# Searching films with (111) faces for a target work function

This memo tracks a search through 16 films with (111) faces for a work function of 3.9 eV, within 0.1 eV. Each candidate is run separately with PBE in the unnamed plane-wave code.

We already have the mean nearest-neighbour distance of every candidate from earlier calculations. The table sums it up.

| candidate | crystal structure | film | mean nearest-neighbour distance (Å) |
|---|---|---|---|
| Ga2Fe3Ni3(111) | – | 8 Å, Ni at the surface | 2.4980 |
| Cs2MoCl6(111) | Fm-3m | 6.1 Å | 2.6726 |
| YPb3(111) | Cu3Au type | 8.5 Å | 3.3253 |
| Pd(111) | fcc | 15.9 Å | 2.7847 |
| Ta(111) | bcc | 16.3 Å | 2.7821 |
| MnNi6Pt(111) | – | 8 Å, Mn at the surface | 2.5228 |
| CoSi2(111) | fluorite | 9.3 Å | 2.3059 |
| Ga2Fe3Pt3(111) | – | 8 Å, Pt at the surface | 2.5588 |
| W(111) | bcc | 21.1 Å | 2.6816 |
| Ti2Ta9(111) | – | 10 Å, Ti at the surface | 2.7212 |
| FeNi6Pt(111) | – | 8 Å, Fe at the surface | 2.4989 |
| In3Sn(111) | – | 9 Å, Sn at the surface | 3.1305 |
| Fe3Ge(111) | Cu3Au type | 4.2 Å | 2.4705 |
| La3In(111) | Cu3Au type | 5.9 Å | 3.3460 |
| Co(111) | fcc | 16.2 Å | 2.4537 |
| In(111) | bcc | 6.6 Å | 3.2088 |

The choice is guided by earlier results for films with (111) faces, where a larger mean nearest-neighbour distance usually came with a smaller work function.

The first candidate is Co(111), and its work function comes out at 5.0 eV. The result is above target, so a larger mean nearest-neighbour distance is called for. In3Sn(111) has 3.1305 Å and comes out at 4.2 eV. Above target, so on to YPb3(111), where the mean nearest-neighbour distance is larger (3.3253 Å). It gives 3.7 eV. The straight line through the two most recent results hits the target at about 3.2474 Å in mean nearest-neighbour distance. Nearest remaining is In(111), at 3.2088 Å, giving 3.8 eV. This crystal fits the requirement, which wraps up the search after four runs.